# Tuning the shortest interatomic distance of Cu3N (Pm-3m) by means of the isotropic strain

This workflow searches for the isotropic strain that brings the shortest interatomic distance of Cu3N (Pm-3m) to 1.826 Å (tolerance 0.003 Å). Each run is a PBEsol calculation in the unnamed plane-wave code. The permitted settings are fixed at -3, -1.8, -1.2 and 0 %, and no other values can be requested.

At 0 %, the initial run yields 1.882 Å.

Because stretching the lattice lengthens the bonds and the current value is too high, the workflow selects −1.8 % as the next setting. It returns 1.849 Å.

A linear estimate from the last two results puts the target at roughly −3.05 %, so the next run is at −3 %. It gives 1.826 Å.

This lies within the tolerance, so the search ends.